Which of these 13 crystals of space group P3m1 has a transverse speed of sound of 3.940 km/s, within 0.100 km/s? I calculated the transverse speed of sound one candidate at a time with PBEsol in the unnamed plane-wave code. Here is the volume per atom for each candidate, taken from earlier calculations.

<table>
<tr><th>candidate</th><th>volume per atom (Å³)</th></tr>
<tr><td>InAu2SnSb</td><td>23.9</td></tr>
<tr><td>HfNbMo2N4</td><td>10.4</td></tr>
<tr><td>Ta2VWC2</td><td>12.6</td></tr>
<tr><td>MgZnSeS</td><td>22.5</td></tr>
<tr><td>AlGa2In3As6</td><td>25.4</td></tr>
<tr><td>CuAgRu</td><td>13.8</td></tr>
<tr><td>BaSrPbF6</td><td>17.4</td></tr>
<tr><td>MgCdSeS</td><td>25.3</td></tr>
<tr><td>Al3NiAg</td><td>15.3</td></tr>
<tr><td>CuAuPdSn2</td><td>18.7</td></tr>
<tr><td>ZnCdO2</td><td>13.8</td></tr>
<tr><td>TiTaCN</td><td>10.2</td></tr>
<tr><td>Al2RhIr</td><td>14.3</td></tr>
</table>

Among crystals of space group P3m1, a larger volume per atom has mostly gone with a lower transverse speed of sound in earlier results, so the search uses that as a guide.

First candidate: Ta2VWC2. Its transverse speed of sound comes out at 3.204 km/s. Too low. Going to a smaller volume per atom, I picked TiTaCN (10.2 Å³), which gives 3.969 km/s. This result fits, so this crystal is the answer and the search ends.